At which biaxial strain in the (0001) plane does the mean nearest-neighbour distance of SnPbTeSe (R3m) reach 3.0695 Å, within 0.0020 Å? This is answered here by calculations with TPSS in VASP 6.6.1. Keep in mind that runs exist only for -3.6, -2.4, -1.2 and 0 %, so the answer must be one of these settings.

At 0 %, the starting point, the result is 3.0929 Å.

The value so far is too high. Since stretching a crystal usually moves its atoms apart, the next setting to try is -1.2 %, which gives 3.0806 Å.

A linear estimate from the last two results puts the target near -2.3 %. We run the closest available setting, -2.4 %, and obtain 3.0691 Å.

The value is within the tolerance, which completes the search after three runs.